At what pressure does the density of CaGeH2O4 (I-42d) reach 3.96 g/cm³, to within 0.01 g/cm³? We answer this with calculations using LDA in VASP. Only the settings 0, 3, 6 and 9 GPa can be computed. Intermediate values are not available.

The opening run is made at 9 GPa, and it returns 4.04 g/cm³. It is known that pressure raises the density. With the present result too high, that points us towards 3 GPa, and the calculation there gives 3.86 g/cm³. Drawing a straight line through the two most recent results, we expect the target near 6.3 GPa. We therefore run at 6 GPa, the closest setting to hand, and obtain 3.96 g/cm³. That result is close enough to the target of 3.96 g/cm³, and the search ends after three runs.